### Band gap of crystals that contain bromine: search for a target value

This search looked among 11 crystals that contain bromine for one with a band gap of 1.738 eV, within 0.200 eV, calculating one candidate after another with HSE06 in Quantum ESPRESSO 7.5. The crystal structures had been relaxed with PBEsol beforehand. Each candidate's mean atomic mass, known beforehand, is given in the table below.

| candidate | structure | mean atomic mass (u) |
|---|---|---|
| K2PdBrCl3 | Amm2 | 53 |
| ScBr2Cl | Pm | 60 |
| Sr2H2BrCl | P4mm | 49 |
| LaBr3 | P6_3/m | 95 |
| Cs2SI3Br3 | R3m | 102 |
| CuBr | zinc blende | 72 |
| CsHgBr3 | cubic perovskite | 115 |
| AgBr | rock salt | 94 |
| K4Br3Cl | Pm-3m | 54 |
| KBr | rock salt | 60 |
| NaBr | rock salt | 51 |

Previous results for crystals that contain bromine indicated that the band gap mostly fell as the mean atomic mass rose, those with a higher mean atomic mass having a smaller band gap. The search followed this.

The search began with LaBr3, which gave 4.571 eV.

Since the value exceeded the target, CsHgBr3, with its higher mean atomic mass of 115 u, was taken next, giving 0.000 eV.

By a straight line through the last two points, the target lay at a mean atomic mass of about 107 u. Among the remaining candidates Cs2SI3Br3 was nearest (102 u) and gave 1.677 eV.

This was the crystal that was sought, and the search stopped after three runs.